The question is which biaxial strain in the (0001) plane brings the band gap of WMoSe4 (P-6m2) to 0.89 eV within 0.02 eV. I calculate this with GFN1-xTB in tblite 0.8.0. I could only run the calculations at -1.2, 0, +1.2 and +2.4 %.

The run at 0 % comes first and gives 1.10 eV.

As the value is too high and one run leaves the direction open, my second run is at +1.2 %, with 0.90 eV. That is close enough to the target of 0.89 eV, and the search ends here.